**The minimum direct gap of CaC2 (I4/mmm) as we varied the biaxial strain in the (001) plane**

We wanted to find the biaxial strain in the (001) plane at which CaC2 (I4/mmm) had a minimum direct gap of 4.35 eV, give or take 0.01 eV. For that we ran B3LYP in PySCF. All the crystal structures had been relaxed beforehand with PBEsol, and those were the structures the calculations used. Only the settings 0, +1.5, +3 and +4.5 % are admissible for the calculations.

The first run, at 0 %, gave 4.25 eV. That first run, at the outermost setting, gave a value that was too low. Nothing lay past it, so we went the other way to +1.5 %, and the result was 4.31 eV. We drew a straight line through the last two points, which hit the target near +2.5 %. We ran at +3 %, the closest setting we had, and got 4.34 eV. That was within the tolerance, so we stopped there.